# Finding a crystal with a set reflectance at 589 nm among crystals that contain cadmium

The task was to find, among 9 crystals that contain cadmium, one whose reflectance at 589 nm was 32.1 % within 2.0 %. Candidates were calculated one at a time with PBEsol in GPAW. The band gap of each candidate was known from earlier calculations:

```
candidate                  band gap (eV)
KCdF3 (cubic perovskite)            2.89
CdCu2GeSe4 (I-42m)                  0.00
CdWSe4 (Pnc2)                       0.00
Mg4ZnCdO6 (P-3m1)                   2.21
Cd2Cu2AsP (P-6m2)                   0.00
CdSnSe (Cmme)                       0.00
CdCu2SiTe4 (I-42m)                  0.39
RbCdF3 (cubic perovskite)           2.99
CdO (rock salt)                     0.00
```

For crystals that contain cadmium, a larger band gap had mostly come with a lower reflectance at 589 nm in earlier results, so the search followed that trend.

We started with KCdF3, which gave 4.6 %. This was too low, so the next candidate had a smaller band gap: CdCu2SiTe4, at 0.39 eV. It gave 35.0 %. The result was above the target, so Mg4ZnCdO6 came next, at a larger band gap of 2.21 eV. It gave 12.5 %. The search closed after three runs without a result. Judged by the values obtained and the rule guiding the search, the band gap sought lay between 0.39 eV and 2.21 eV. None of the candidates not yet computed fell within those limits. The closest value was 35.0 %, for CdCu2SiTe4.